Consider AlGa3O6 (R3). Calculations with PBE in VASP are used to find the biaxial strain in the (0001) plane at which its volume per atom equals 9.674 Å³, to within 0.030 Å³. The setting cannot be varied freely here, because results can be obtained at -1, 0, +1 and +2 % and at no other values.

We begin at −1 % and obtain 9.620 Å³.

So far the value is too low. Since stretching a crystal usually gives it more volume, the next setting should lie on the side that corrects this, and we therefore try +1 %, which gives 9.884 Å³.

With the target bracketed by the runs at −1 % and +1 %, we take 0 % as the next setting and find 9.751 Å³.

The search therefore ends without a setting that satisfies the tolerance. Between the neighbouring settings −1 % and 0 % the result passes through the target of 9.674 Å³, but neither run lands close enough to it. The best we can offer is −1 %, with 9.620 Å³. Interpolating linearly between the two results, we would expect to reach the target at about −0.6 %.

The table below lists all the runs described above, in the order in which they were made.

```
strain (%),volume per atom (Å³)
-1,9.620
1,9.884
0,9.751
```